The task is to identify which of 10 crystals that contain yttrium has an effective hole mass of 1.09 mₑ, within 0.06 mₑ. The effective hole mass is calculated with r2SCAN in the unnamed plane-wave code, one candidate at a time.

The candidates and their minimum direct gap, as known from earlier calculations, are given in the table below.

| candidate | minimum direct gap (eV) |
|---|---|
| YS2 (C2/m) | 2.457 |
| Y2BeAs2Te (P-6m2) | 1.914 |
| LaYV2O8 (I-4) | 3.324 |
| PaYO4 (I4_1/amd) | 3.385 |
| YScAl2O6 (I-42m) | 3.476 |
| Y2Sc5GaN8 (P4/mmm) | 0.565 |
| Y6AlGaN8 (C2/m) | 1.224 |
| YNbO4 (P2_1) | 3.434 |
| Y3AlN4 (Pm) | 2.209 |
| YScIn2N4 (R-3m) | 2.383 |

In earlier results for crystals that contain yttrium, the crystals with a larger minimum direct gap mostly also have a larger effective hole mass. The search makes use of this.

1. The first candidate is Y3AlN4, with a calculated effective hole mass of 0.84 mₑ.
2. The value is below the target. A larger minimum direct gap is therefore sought, and YS2 (2.457 eV) is calculated next, giving 0.95 mₑ.
3. Since the result is too low, the search moves to a larger minimum direct gap. The candidate PaYO4, whose minimum direct gap is 3.385 eV, gives 1.12 mₑ.

This result matches the target within the tolerance, so the crystal is the one being looked for. The search required three runs.